### Finding the biaxial strain in the (0001) plane that gives AlGa3O6 (R3) the mean nearest-neighbour distance we want

Our task is to find the biaxial strain in the (0001) plane at which AlGa3O6 (R3) has a mean nearest-neighbour distance of 1.943 Å, within 0.003 Å. We shall do this by running PBE calculations in VASP. Each calculation has to use one of the settings listed here: -1.5, 0, +1.5 and +3 %.

Starting at 0 %, we obtain 1.927 Å. At the moment the value is too low. It helps to recall that stretching a crystal usually moves its atoms apart. Following this, we choose +3 %, and the result is 1.962 Å. The last two runs define a straight line, which crosses the target near +1.4 %. The closest setting on offer is +1.5 %. It gives 1.944 Å. That is close enough to the target of 1.943 Å, and we can stop.